The task is to find the pressure at which Ti2TeSe2S (P3m1) has a volume per atom of 19.882 Å³, to within 0.100 Å³. The calculations use PBE+D3(BJ) in VASP 6.6.1. The runs were limited to 0, 2, 4 and 8 GPa, and any answer has to be chosen from among these settings.

We begin at 0 GPa, where the calculation gives 21.477 Å³.

The value so far is too high. Since pressure lowers the volume per atom, the next setting to try is 2 GPa, which gives 20.544 Å³.

Drawing a straight line through the last two points gives about 3.4 GPa for the target. The nearest setting we can use is 4 GPa. It gives 19.859 Å³.

The value is within the tolerance, which completes the search after three runs.